Screening of crystals that contain mercury for a chosen effective electron mass

I searched 12 crystals that contain mercury for an effective electron mass of 0.08 mₑ within 0.01 mₑ. The effective electron mass of each candidate was computed individually with PBE in Quantum ESPRESSO. Earlier calculations provide the following values of the band gap for the candidates.

```
candidate   structure  band gap (eV)
Be3HgS4            Cm          1.786
Cd3HgS4         P-4m2          0.548
BeCd2HgTe4         Pm          0.555
Zn4HgTeSe4       Imm2          0.352
Zn7HgS8          P3m1          1.519
Cd2HgS3          P3m1          0.311
Be3HgS4          P3m1          1.011
Ca2HgB2O6        R-3m          0.998
ZnHgS2           P3m1          0.341
Zn4HgS5           R3m          0.853
ZnGa4HgS8          C2          1.615
Ba2ZnHgO4          P2          1.674
```

The choice was guided by earlier results for crystals that contain mercury, in which a larger band gap mostly came with a larger effective electron mass.

1. I began with ZnHgS2, which gave 0.06 mₑ.
2. With the result too low, a larger band gap was called for, and Zn4HgTeSe4 (0.352 eV) came next, giving 0.05 mₑ.
3. Contrary to the rule, Zn4HgTeSe4 took the value further from the target, which shows that the band gap alone does not decide. As the result was below the target, the next candidate needed a larger band gap. Cd3HgS4, with 0.548 eV, gave 0.07 mₑ.

Its value matches the target of 0.08 mₑ within the tolerance, so this is the crystal I was looking for.